The question here is which biaxial strain in the (100) plane brings the mean nearest-neighbour distance of La3In4Cl (I4/mcm) to 2.9371 Å, within 0.0060 Å. We answer it with PBEsol calculations in VASP 6.6.1. The possible settings are -4.5, -3, -1.5 and 0 %. Runs at other values are not an option.

To begin with, a run at 0 % gives 2.9772 Å. The value so far is too high. Since stretching a crystal usually moves its atoms apart, the next setting to try is -1.5 %, which gives 2.9376 Å. This is close enough to the target of 2.9371 Å, and the search stops.